We look for the thickness of a hydrogen-capped film with (001) faces at which the electron affinity of Ge (diamond) reaches 3.48 eV within 0.04 eV, and answer this with PBEsol calculations in CP2K 2026.2. The available settings are 4.3, 10, 15.6 and 21.3 Å, and no others.

A first calculation at 21.3 Å gives 4.19 eV. A first result above the target at the outermost setting leaves only one direction open. The search therefore turns to 10 Å and finds 3.84 eV. The last step goes the right way but not far enough, so we continue to 4.3 Å and obtain 3.48 eV. The result meets the target within the tolerance, and the search stops after three runs.